**Which biaxial strain in its plane gives NbWTe4 (single layer) the wanted mean nearest-neighbour distance**

This entry tracks a search over biaxial strain in its plane for NbWTe4 (single layer). The target is a mean nearest-neighbour distance of 2.778 Å within 0.001 Å, and each run uses PET-OMat-S in UPET. We can run at 0, +1, +2 and +3 %, with nothing in between.

A first run is made at 0 % and gives 2.764 Å. With the value too low and the fact that stretching a crystal usually moves its atoms apart, +1 % is the next setting to run. It yields 2.768 Å. From the last two runs, a linear estimate gives roughly +3.5 %. The closest setting that can be run is +3 %, and it yields 2.778 Å. That meets the target: +3 % gives 2.778 Å, after three runs in total.